The task was to find a crystal with a band gap of 1.10 eV, within 0.03 eV, among 8 crystals of space group P3m1. Calculations used HSE06@PBE in GPAW, one crystal after another. The crystal structures had been relaxed with PBEsol before these calculations.

The mean atomic mass did not need calculating. It was known for all candidates, as follows.

| candidate | mean atomic mass (u) |
|---|---|
| Mg2Zn3CdO6 | 37.8 |
| Zn3Cd2HgSe6 | 91.3 |
| MgGeO2 | 32.2 |
| Zn6Cd2SeS7 | 57.5 |
| Pb2TeS | 143.5 |
| HfSi2C3 | 45.1 |
| BeCd2Te2Se | 94.7 |
| ZnPb2Se3 | 119.4 |

The choice followed earlier results for crystals of space group P3m1. In these, the band gap was mostly smaller where the mean atomic mass was higher.

We started with Mg2Zn3CdO6. It gave 1.85 eV. This was too high. We picked BeCd2Te2Se, with a higher mean atomic mass of 94.7 u. The result was 1.31 eV. A straight line through the last two results put the target at a mean atomic mass of about 116.8 u. Of the crystals left, ZnPb2Se3 came nearest, with 119.4 u. It gave 1.05 eV. The target window for mean atomic mass was set at 94.7 u to 119.4 u. It followed from the earlier results and the rule that guided the search. No candidate left untried had a mean atomic mass inside it. The nearest value was ZnPb2Se3's, 1.05 eV. The search ended there.